To find the biaxial strain in the (0001) plane that brings the minimum direct gap of MgZnO2 (R-3m) to 2.651 eV (within 0.010 eV), a series of PBE calculations was run in Quantum ESPRESSO. Runs are available only at -1.5, -0.75, 0, +0.75 and +1.5 %.

Starting at 0 % yields 2.756 eV.

Since the value is too high and the direction is not yet known, a second run was made at +0.75 %. It gives 2.705 eV.

On a linear estimate the target lies at about +1.54 %. Running at the nearest available setting, +1.5 %, yields 2.652 eV.

That is within tolerance of the target, so the search stops here.